### Screening crystals of space group P-6 for a chosen density

We have 11 crystals of space group P-6, and we want the one whose density comes to 10.86 g/cm³, give or take 0.20 g/cm³. Each candidate gets its own PET-OMat-S calculation in UPET.

The table below gives the mean atomic mass of each candidate, which we know in advance.

| candidate | mean atomic mass (u) |
|---|---|
| TaNb2Cr3C6 | 49.57 |
| TaVC2 | 63.98 |
| ZrWO2 | 76.77 |
| GaNi6SnP | 63.51 |
| Hf6AlBSb | 136.72 |
| CdW6SnSe6 | 129.14 |
| Ca3Au3Sb2P | 109.52 |
| Hf3ZnGa3Co2 | 103.10 |
| Hf3Co3SiGe2 | 98.40 |
| Ca2Hg2TeC | 103.49 |
| Si3Ge3P8 | 39.28 |

Earlier results for crystals of space group P-6 show that those with a higher mean atomic mass mostly have a higher density, and we use this to guide the choice.

We start with ZrWO2, and its density comes out as 10.03 g/cm³. With the value below the target, Hf3Co3SiGe2 is tried next for its higher mean atomic mass of 98.40 u. The result is 10.91 g/cm³. That settles it: this is the crystal we were looking for, found after two runs.